### On the minimum optical phonon frequency of crystals of space group Fdd2 and the search for a target value

The aim is to find, among 8 crystals of space group Fdd2, a crystal whose minimum optical phonon frequency equals 39.9 cm⁻¹ to within 3.0 cm⁻¹. Candidates are evaluated successively by MACE-MPA-0 calculations with MACE 0.3.16.

Previously calculated values of the bulk modulus are available for all candidates and are reported in the table that follows.

| candidate | bulk modulus (GPa) |
|---|---|
| WSiGe | 259.14 |
| TiGaSb | 88.08 |
| HfP2S6 | 9.82 |
| Sr3Sb4 | 29.37 |
| VSiGe | 170.19 |
| Au2Se3 | 31.91 |
| NaBiTe2 | 17.55 |
| ZrP2S6 | 7.55 |

As earlier results for crystals of space group Fdd2 show, candidates whose bulk modulus is higher usually have a minimum optical phonon frequency that is higher as well. The search is steered by this trend. For the first candidate, NaBiTe2, the calculation yields 29.8 cm⁻¹. The result being too low, the search proceeds to Au2Se3, whose bulk modulus of 31.91 GPa is higher. It returns 41.1 cm⁻¹. Accordingly, this is the crystal in question, and the search ends here.